We look for the biaxial strain in the (0001) plane that gives Lu2O3 (P-3m1) a volume per atom of 12.935 Å³, to within 0.020 Å³. Each run is an LAK calculation in VASP 6.6.1. Only a limited set of settings is available. It consists of -1.5, -0.75, 0, +0.75 and +1.5 %.

We start at -0.75 %. The result is 13.026 Å³. Here the result is too high. It is known that stretching a crystal usually gives it more volume. Following this, we try -1.5 %. It yields 12.930 Å³. The result matches 12.935 Å³ within the tolerance. We stop here.